### The biaxial strain in the (0001) plane that brings Ga3InSe4 (P3m1) to the wanted effective hole mass

For Ga3InSe4 (P3m1), I look for the biaxial strain in the (0001) plane at which the effective hole mass comes to 0.22 mₑ, within 0.01 mₑ, using PBE+D3(BJ) in the unnamed code. Keep in mind that the setup allows -2, -1, 0 and +1 % and nothing else.

The first result, at 0 %, is 0.18 mₑ. Too low so far, and one point does not show which way to move. A second run at +1 % gives 0.13 mₑ. Going by a straight line through the last two points, the target lies at about -0.8 %. So I take -1 %, the nearest setting, which gives 0.22 mₑ. That result is close enough to 0.22 mₑ, and the search ends after three runs.